Which of 12 films with (11-20) faces has an ionisation energy of 5.4 eV, within 0.1 eV? The ionisation energy is calculated for one candidate at a time, with HSE06@PBE in GPAW 26.7.0. The geometries entering these calculations come from an earlier relaxation with PBE. Earlier calculations give the band gap for each candidate, as shown below.

```
candidate          crystal structure                    film  band gap (eV)
Y2Te2O(11-20)                  P-6m2                   4.0 Å          1.678
Mg2SeS(11-20)                   P3m1                   6.2 Å          3.891
La2WO6(11-20)                    R-3                   6.4 Å          4.949
MgSiO3(11-20)                    R-3                   9.6 Å          5.284
Ca2Zn2SeS3(11-20)               P3m1                   8.3 Å          3.316
InAlSb2(11-20)                   R3m                   9.1 Å          1.351
Cd2HgSeS2(11-20)                P3m1                   8.6 Å          1.969
MgCd2Te3(11-20)                 P3m1                   4.7 Å          2.884
Si3Sn(11-20)                     R3m         8.1 Å, H-capped          1.757
AlGa2As2P(11-20)                P3m1                   8.0 Å          1.829
SiGe(11-20)                     P3m1         4.0 Å, H-capped          2.752
YAl6In2N9(11-20)                   –  10 Å, Y at the surface          2.503
```

Earlier results for films with (11-20) faces show that those with a larger band gap mostly have a higher ionisation energy. This guides the choice of the next candidate. For Ca2Zn2SeS3(11-20), taken first, the result is 5.9 eV. The value is above the target, which points to a smaller band gap. Accordingly, SiGe(11-20) (band gap 2.752 eV) is calculated and gives 5.4 eV. This crystal is therefore the one that was sought, and the search ends here.